To find which of 10 crystals that contain gallium has a maximum zone-centre phonon frequency without LO shift of 243 cm⁻¹ within 20 cm⁻¹, I calculated the maximum zone-centre phonon frequency without LO shift for one candidate at a time with revPBE+D3(BJ) in CP2K.

Here are the candidates with their mean atomic mass, which is known beforehand.

\begin{tabular}{lrr}
\hline
candidate & structure & mean atomic mass (u) \\
\hline
GaCuSe2 & I-42d & 72.80 \\
AlGaIn2Se6 & P-6m2 & 80.02 \\
AlGaIn2O6 & P-6m2 & 42.23 \\
Al2GaInO6 & R3 & 33.45 \\
GaIn2Cu3Se6 & P-4m2 & 80.32 \\
GaInSe2 & P-6m2 & 85.62 \\
GaN & wurtzite & 41.87 \\
Ga2S3 & R-3c & 47.13 \\
GaB3P4 & P-43m & 28.26 \\
LuAl2GaO6 & R3 & 39.47 \\
\hline
\end{tabular}

For crystals that contain gallium, previous results suggest that the mean atomic mass and the maximum zone-centre phonon frequency without LO shift tend to move in opposite directions. So a candidate with a higher mean atomic mass is likely to have a lower maximum zone-centre phonon frequency without LO shift. First up is AlGaIn2O6, with a maximum zone-centre phonon frequency without LO shift of 730 cm⁻¹. That is too high, so the next candidate should have a higher mean atomic mass: GaIn2Cu3Se6, with 80.32 u. It gives 241 cm⁻¹. So this crystal is the one, found after two runs.